The share of Te replaced by Se that brings CdTe (zinc blende) to the wanted transverse speed of sound

The task is to find the share of Te replaced by Se at which CdTe (zinc blende) has a transverse speed of sound of 1.62 km/s, within 0.01 km/s. I use PBE calculations in GPAW 26.7.0 for it. I can run the calculations at 0, 25, 50, 75 and 100 % and at no other settings.

Starting at 25 %, I get a value of 1.59 km/s.

The value is too low. With only one run I cannot tell the direction, so I try 0 % next and get 1.58 km/s.

Drawing a straight line through the last two results, I expect the target near 100 %. I run the nearest available setting, 100 %, and get 1.69 km/s.

The results at 25 % and 100 % lie on either side of the target, so 75 % is next. It gives 1.65 km/s.

Going by a straight line through the last two points, the target lies at about 56 %. So I take 50 %, the nearest setting, which gives 1.62 km/s.

That is within the tolerance, and the search stops here.